Here is a search problem. Which of these 9 crystals of space group P-6m2 has a density of states near the Fermi level of 0.68 states/eV per atom to within 0.02 states/eV per atom? We answer it with Quantum ESPRESSO at the r2SCAN level, one candidate after another. Keep in mind that the geometries come from an earlier relaxation with PBE.

The candidates and their known mean atomic mass are as follows.

| candidate | mean atomic mass (u) |
|---|---|
| LaZnAg | 104.05 |
| Co6WMo | 79.17 |
| HfWN2 | 97.59 |
| TiNbN2 | 42.20 |
| Mn6PdIr | 78.53 |
| HfMoN2 | 75.61 |
| BeSiN2 | 16.28 |
| TaZnN2 | 68.59 |
| TaMnN2 | 65.98 |

Among crystals of space group P-6m2, a higher mean atomic mass has mostly gone with a higher density of states near the Fermi level in earlier results, which tells us where to look. First up is Co6WMo, with a result of 0.62 states/eV per atom. Being below the target, the result points to a higher mean atomic mass. For HfWN2 (mean atomic mass 97.59 u), the calculation gave 0.28 states/eV per atom. So HfWN2 did not behave as the rule of thumb predicts. The mean atomic mass does not tell the whole story, but we continue the search. Being below the target, the result points to a higher mean atomic mass. For LaZnAg (mean atomic mass 104.05 u), the calculation gave 0.67 states/eV per atom. This crystal fits the target, and the search is done.